# Finding the pressure that gives Ge (diamond) a target volume per atom

Here I determine, with PBEsol calculations in the unnamed code, the pressure at which Ge (diamond) has a volume per atom of 17.33 Å³ within 0.20 Å³. My calculations cover -2, -1, 0, 1.8, 4.2, 9, 10, 18, 30, 45 and 60 GPa and nothing else.

At 1.8 GPa, the first result is 22.28 Å³. Because pressure lowers the volume per atom and the current value is too high, the next setting to try is 18 GPa. It gives 19.17 Å³.

Drawing a straight line through the last two results, I expect the target at about 27.6 GPa. At 30 GPa, the nearest setting, I get 17.83 Å³. That moved in the right direction but fell short, so the next run is at 45 GPa, further on, with 16.63 Å³. The search ends without a match. The target, 17.33 Å³, falls between the results for the neighbouring settings 30 GPa and 45 GPa, and neither result is within the tolerance. My best run is 30 GPa, with 17.83 Å³. A linear estimate between the two gives about 36.2 GPa.